Biaxial strain in the (001) plane needed for a chosen in-plane stress in GaCuS2 (I-42d)

At which biaxial strain in the (001) plane does the in-plane stress of GaCuS2 (I-42d) reach -1.61 GPa, within 0.20 GPa? We answer this with PBEsol calculations in the unnamed plane-wave code. The available settings are -1.5, -0.75, +0.75 and +1.5 %. No other settings can be run.

A first calculation at +0.75 % returns 0.76 GPa. The current value is too high, and more stretching needs more tensile stress. We therefore try -0.75 % and get -0.79 GPa. A straight line through the last two points gives about -1.54 %. The nearest available setting is -1.5 %. It yields -1.62 GPa. This lies within the tolerance of the target. The search took three runs.